The task is to find, among 8 crystals that contain niobium, a crystal whose density of states near the Fermi level is 0.47 states/eV per atom to within 0.01 states/eV per atom. Each candidate is calculated separately using the unnamed code with HSE12s.

For each candidate, the volume per atom from earlier calculations is listed below.

```
candidate  structure  volume per atom (Å³)
NbS        NiAs type                 15.20
TiNbSi4         F222                 14.10
Nb3In         P4/mmm                 18.68
NbRuGe         P-6m2                 15.03
Nb2C           P-31m                 13.75
NbW2Si6         C222                 13.55
NbMo2Si6        C222                 13.48
TaNbGe        I4/mmm                 17.15
```

Earlier results for crystals that contain niobium indicate that the density of states near the Fermi level tends to be higher when the volume per atom is larger, so I chose candidates with this in mind. Starting with NbW2Si6, I get 0.20 states/eV per atom for the density of states near the Fermi level. The value is too low. So the next pick is TaNbGe, whose volume per atom is larger, at 17.15 Å³. It gives 0.44 states/eV per atom. The value is below the target. I therefore chose Nb3In, with its larger volume per atom of 18.68 Å³, and got 0.47 states/eV per atom. I therefore ended the search here, since this is the crystal I set out to find.